This search looks for the pressure at which the lattice parameter b of In3Cu5O4 (Cm) equals 6.04 Å, to within 0.01 Å. All runs are done with r2SCAN in VASP. A run can be set up at 0, 2.5, 5 and 7.5 GPa, but not at any other setting.

The first setting is 0 GPa, and it gives 6.22 Å.

So far the result is too high. It is known that pressure usually shortens the lattice parameters. This points to 2.5 GPa as the next setting, which gives 6.12 Å.

A straight line through the last two runs reaches the target at about 4.5 GPa. The nearest available setting is 5 GPa, which gives 6.04 Å.

This is within the tolerance. The search is complete.

All runs are collected here in the order they were carried out.

```
pressure (GPa),b (Å)
0,6.22
2.5,6.12
5,6.04
```